## Which share of P replaced by N gives AlGa2InP4 (P-42m) the wanted lattice parameter a

To find the share of P replaced by N that gives AlGa2InP4 (P-42m) a lattice parameter a of 5.56 Å within 0.04 Å, I ran PBEsol calculations in Quantum ESPRESSO 7.5. The available settings for runs are 0, 25, 50 and 75 %, and no others.

At 25 %, the first run gives 5.30 Å.

Too low. One point does not tell which way to move, so the next run is at 0 % and gives 5.54 Å.

The result is within the tolerance. The search is finished after two runs.